Question: what biaxial strain in the (001) plane gives PbS (rock salt) a density of 7.72 g/cm³, within 0.03 g/cm³? The runs below use PBEsol as implemented in VASP 6.6.1. The settings I can compute are limited to -1.5, 0, +1.5 and +3 %.

My first run is at +1.5 %. It gives 7.52 g/cm³.

The value so far is too low. Since stretching a crystal usually lowers its density, I moved to 0 %, which gives 7.73 g/cm³.

This result lies within the tolerance of the target, and I stop after two runs.

By interpolation, the setting for exactly 7.72 g/cm³ is about +0.07 %.